The aim was to find the strain along [11-20] under uniaxial stress that brings the volume per atom of Li2ZnCdF6 (R3) to 11.143 Å³, within 0.005 Å³. The calculations used WC in SIESTA. Runs can be performed at 0, +0.8, +1.6 and +2.4 %, and at no other setting.

The first run, at 0 %, gave 11.081 Å³. So far the result is too low. It is known that stretching a crystal usually gives it more volume. The search therefore moves to +1.6 %. There the value is 11.146 Å³. This lies within the tolerance of the target value. No further runs are needed.